# Search over biaxial strain in the (010) plane for a target volume per atom of ScNb2AlO8 (C222)

The aim was to find the biaxial strain in the (010) plane that brings the volume per atom of ScNb2AlO8 (C222) to 12.45 Å³, within 0.02 Å³. I calculated it with PBEsol in VASP 6.6.1. My runs can be set up at 0, +1.2, +2.4 and +3.6 % and nowhere else.

The first run, at 0 %, gives 12.22 Å³.

The current value is too low. From physics, stretching a crystal usually gives it more volume. The next setting is therefore +2.4 %, and there the value is 12.44 Å³.

I accepted this value, since it lies within the tolerance, and made no further runs.